### Finding the share of Te replaced by S at which AgInTe2 (I-42d) reaches a given band gap

The target is a band gap of 0.51 eV for AgInTe2 (I-42d), within 0.01 eV, and the setting to find is the share of Te replaced by S. The runs used revTPSS in VASP. The structures used here were relaxed beforehand with r2SCAN. The available settings for runs are 0, 25, 50, 75 and 100 %, and no others.

The first setting is 25 %. The result is 0.33 eV. That is too low, and one run does not show which way to go, so the second run is at 50 %. It gives 0.39 eV.

The linear estimate from the last two runs is about 100 %. The closest setting available is 100 %, giving 0.51 eV. This lies within the tolerance of the target, which ends the search.